Picking a crystal by its density of states near the Fermi level: a look at crystals that contain iron

Which of 10 crystals that contain iron has a density of states near the Fermi level of 0.22 states/eV per atom, within 0.03 states/eV per atom? To find out, we calculate the density of states near the Fermi level with TPSS in VASP 6.6.1, one candidate at a time. The crystal structures were relaxed beforehand with PBEsol, a different method from the one used for these values.

The table below gives the mean atomic mass, which is known for all candidates:

| candidate | structure | mean atomic mass (u) |
|---|---|---|
| LaFeO3 | cubic perovskite | 49 |
| Fe3RuSn4 | R3 | 93 |
| Fe2GeP | P-6m2 | 54 |
| ZrFeH2 | Cmmm | 37 |
| FeHO2 | Pmn2_1 | 22 |
| AlFeBi2O6 | C2/m | 60 |
| Fe2CoPt | Pmmm | 91 |
| FeRuBi2O6 | C2/m | 67 |
| Li2Fe2AsP | P4mm | 39 |
| Fe2Pd3Pt3 | P4mm | 127 |

Previous results give us a rule of thumb for crystals that contain iron. When their mean atomic mass is higher, their density of states near the Fermi level is mostly higher too, and this guides the choice.

Our first calculation, for Li2Fe2AsP, gives 0.56 states/eV per atom. The value lies above the target. A crystal with a lower mean atomic mass should help, so FeHO2 (22 u) is next, giving 0.24 states/eV per atom. This is the crystal we were looking for.